### A search among films with (001) faces that contain oxygen for a chosen electron affinity

Calculations with PBE in VASP 6.6.1 were made, one candidate at a time, to find which of 12 films with (001) faces that contain oxygen reached an electron affinity of 5.837 eV, within 0.100 eV. For each candidate, the band gap from earlier calculations is collected in the table below.

```
candidate       crystal structure                     film  band gap (eV)
HfTiO4(001)                  P2/c                   10.3 Å           2.25
LuNbO4(001)                  P2/c                    5.2 Å           3.90
Li2CrO3(001)                 C2/c                    9.3 Å           0.51
Zr5Se2O8(001)                   –  14 Å, Se at the surface           1.72
GaInO3(001)                  C2/m                   11.9 Å           0.48
AlGaO3(001)                  C2/m                    5.6 Å           1.71
GeO2(001)                       –   7 Å, Ge at the surface           0.47
MgGeO3(001)                  C2/m                   22.9 Å           1.41
TiO2(001)                I4_1/amd                    7.3 Å           1.55
ScAl2InO6(001)             P2_1/c                    5.1 Å           2.18
Ga2O3(001)                   C2/m                   22.9 Å           0.91
SiGeO4(001)                P2_1/c                    7.1 Å           2.98
```

For films with (001) faces that contain oxygen, a larger band gap had mostly coincided with a smaller electron affinity in earlier results, so candidates were selected with this in mind.

1. The first candidate was AlGaO3(001), whose electron affinity came out as 5.336 eV.
2. This was too low, so a crystal with a smaller band gap was tried next: Ga2O3(001), with a band gap of 0.91 eV. It gave 5.867 eV.

This was the crystal that had been sought, and the search ended there.